Ba2TiSnO6 (P4/mmm): which strain along [001] under uniaxial stress gives a density of 6.61 g/cm³, to within 0.01 g/cm³? Calculations with r2SCAN in the unnamed code should answer this. We are restricted to -1.2, 0, +1.2 and +2.4 %. Any other setting cannot be run.

First run at 0 %: 6.64 g/cm³. As the value is too high and stretching a crystal usually lowers its density, the search moves to +1.2 %. This gives 6.60 g/cm³.

This is close enough to 6.61 g/cm³, so the search ends here, after two runs. The runs, interpolated, would give exactly 6.61 g/cm³ at about +0.90 %.